The task: find the biaxial strain in the (0001) plane at which GaBPN (P3m1) has a minimum direct gap of 1.19 eV, give or take 0.01 eV. Calculations with HSE06@PBE, run in GPAW, will answer it. For the geometry, the structures were taken as relaxed earlier with PBEsol. Keep in mind that runs can only be done at the following settings: 0, +1.2, +2.4 and +3.6 %.

To begin, a run at 0 % yields 1.36 eV.

With the first run at the end of the range and its value too high, the settings on one side are all that is left. The run with +1.2 % gives 1.29 eV.

From the last two runs, a linear estimate puts the target at roughly +2.9 %. We take +2.4 %, the nearest available setting, and obtain 1.20 eV.

That is within the tolerance of the target, so the search is finished.